### Finding the pressure that gives AlNi3 (Fm-3m) a chosen Fermi velocity

In this example we want to find the pressure at which the Fermi velocity of AlNi3 (Fm-3m) comes to 3.141 ×10⁵ m/s, within 0.008 ×10⁵ m/s. We answer this with calculations using PBEsol in GPAW 26.7.0. Only 0, 3, 6 and 12 GPa are available as settings for the runs, and any answer must be chosen from among them.

At 0 GPa, the starting point of the search, the result is 3.056 ×10⁵ m/s.

Since the first run sat at the edge of the available settings and its value was too low, all remaining candidates lie on one side. Of these, 6 GPa comes next, and it gives 3.136 ×10⁵ m/s. The result lies within the tolerance, which means the search is finished. Reaching 3.141 ×10⁵ m/s took two runs.